The question is at which biaxial strain in the (001) plane the in-plane stress of MnCoNi6 (P4/mmm) reaches -3.794 GPa, within 0.400 GPa. Calculations with MEAM in LAMMPS answer it. The available settings are limited to -1.6, -0.8, +0.8 and +1.6 %.

The first run is at -0.8 %. It gives -1.898 GPa. The current value is too high. From physics, more stretching needs more tensile stress. The search therefore moves to -1.6 %. This run gives -3.970 GPa.

This value is close enough to -3.794 GPa. The search ends after two runs. If we interpolate between the runs, exactly -3.794 GPa corresponds to about -1.532 %.